The aim here is to find the strain along [001] under uniaxial stress at which the mean nearest-neighbour distance of TiO2 (P4_2/mnm) reaches 1.947 Å, within 0.001 Å. Calculations with MACE-MPA-0 in MACE provide the answer. Runs are available at -2, -1, 0, +1 and +2 % and at no other settings.

To begin with, a run at +1 % gives 1.967 Å. So far the result is too high. Physics offers a guide here: stretching a crystal usually moves its atoms apart. Following that hint, the next run uses -1 % and yields 1.953 Å. A linear estimate from the last two runs points to roughly -1.9 %, so the next run uses the nearest available setting, -2 %, and yields 1.947 Å. That falls inside the tolerance, which brings the search to a close.